Among 11 films that contain sulfur, one with an electron affinity of 3.737 eV, within 0.090 eV, is sought. The electron affinity is calculated for one candidate after another with PBEsol in GPAW. Prior to these calculations, the structures had been relaxed with PBE.

The band gap of each candidate is known from earlier calculations and is listed below.

| candidate | crystal structure | film | band gap (eV) |
|---|---|---|---|
| Ba2S3(110) | I4_1md | 8.6 Å | 2.10 |
| Cd3SeS2(11-20) | P3m1 | 6.4 Å | 1.66 |
| ZnSO4(100) | I-4 | 10.0 Å | 4.27 |
| ZrGeSO3(001) | – | 11 Å, S at the surface | 0.98 |
| Cd2Hg2SeS3(11-20) | P3m1 | 8.5 Å | 1.23 |
| HfSnS4(110) | Imma | 10.4 Å | 1.00 |
| SiS2(110) | I-42d | 6.0 Å | 2.23 |
| ZnHg2Se2S(010) | Cm | 6.3 Å | 1.08 |
| MgS(001) | rock salt | 13.1 Å | 2.67 |
| Cd2TeS(11-20) | R3m | 4.4 Å | 2.01 |
| Zn4SeS3(10-10) | – | 13 Å, Se at the surface | 1.67 |

Among films that contain sulfur, a smaller electron affinity is mostly seen where the band gap is larger, according to earlier results. This guides the selection. The first candidate is ZrGeSO3(001), for which an electron affinity of 5.021 eV is obtained. As the value is too high, SiS2(110) is calculated next, its band gap being larger at 2.23 eV. The result is 4.516 eV. A band gap of about 4.16 eV is estimated for the target by a straight line through the last two points. ZnSO4(100), with 4.27 eV, comes nearest and yields 3.792 eV. The crystal sought is thus found after three runs.